Target: a volume per atom of 23.04 Å³ for ZnCdCl4 (C2/m), with a tolerance of 0.07 Å³. We vary the biaxial strain in the (100) plane and calculate each case with PET-MAD-S 1.6+D3(BJ) in UPET. Only -1.2, 0, +1.2 and +2.4 % are possible settings for a run here.

The first run, at 0 %, gives 22.86 Å³. We are too low at the moment. We know that stretching a crystal usually gives it more volume. That points to +2.4 %, which gives 23.51 Å³.

A linear estimate through the last two runs points to about +0.7 %. We run the nearest setting, +1.2 %, and obtain 23.19 Å³. 0 % and +1.2 % are neighbouring settings, and the target of 23.04 Å³ lies between their results. Neither result is within the tolerance, though. The closer one is +1.2 %, at 23.19 Å³. A straight line between the two results reaches 23.04 Å³ at about +0.7 %.

Here are all of those runs together, in the order we ran them.

```
strain (%)  volume per atom (Å³)
0                          22.86
2.4                        23.51
1.2                        23.19
```